# Lattice parameter a of TiPbN2 (R-3m) as a function of pressure

The aim is to find the pressure at which TiPbN2 (R-3m) has a lattice parameter a of 3.145 Å to within 0.002 Å. Each run is a PET-OMat-S calculation in UPET 0.3.1. Only 0, 2, 4, 6 and 8 GPa can be used as settings for the runs.

The first run, at 2 GPa, gives 3.176 Å. The current value is too high. It is known that pressure usually shortens the lattice parameters. Accordingly, 6 GPa comes next and yields 3.150 Å. The last step went the right way but not far enough. Going further, to 8 GPa, gives 3.138 Å. Neither 6 GPa nor 8 GPa gives a result within the tolerance, although the target of 3.145 Å lies between them and no setting exists in between. The best is 6 GPa, with 3.150 Å. A straight line through both results meets the target at roughly 6.8 GPa.